Question: at which strain along [0001] under uniaxial stress does the mean nearest-neighbour distance of InGaZnO4 (R3m) reach 1.9988 Å, within 0.0010 Å? Calculations with CHGNet 0.3.0 in the chgnet package answer it. Only the settings -3, -1.5, 0, +1.5 and +3 % are available for runs.

The search starts at 0 %, which gives 2.0135 Å. The result so far is too high. As stretching a crystal usually moves its atoms apart, the search moves to -1.5 %, which yields 2.0069 Å. By a straight line through the last two points, the target lies at about -3.3 %. -3 % is nearest and gives 1.9992 Å. This matches the target of 1.9988 Å within the tolerance, so the search ends after three runs.